The share of Ga replaced by Al at which GaN (P4_2/mnm) has the wanted mean nearest-neighbour distance

Goal: find the share of Ga replaced by Al at which GaN (P4_2/mnm) has a mean nearest-neighbour distance of 1.8985 Å (±0.0020 Å). All runs used LDA in the unnamed plane-wave code. Runs are only available at 0, 25, 50, 75 and 100 %.

A first run at 50 % gives 1.8761 Å. That is too low, and one run doesn't tell which way to go, so I tried 100 %: 1.8522 Å. Drawing a straight line through the last two results gives about 3 %. At 0 %, the closest setting, the result is 1.8986 Å. This is within the tolerance, and the search is done.